At what biaxial strain in the (11-20) plane does the minimum direct gap of LaAlO3 (R-3c) reach 4.327 eV, within 0.020 eV? Calculations with mBJ in VASP 6.6.1 are used to answer this. The geometries were taken from an earlier relaxation with PBEsol. Calculations are available only at 0, +1, +2 and +3 %.

A first calculation at 0 % gives 4.542 eV.

Settings on only one side remain after the first run, at an extreme setting, returned a value that is too high. Running +2 % next gives 4.334 eV.

The result lies within the tolerance, so the search stops here.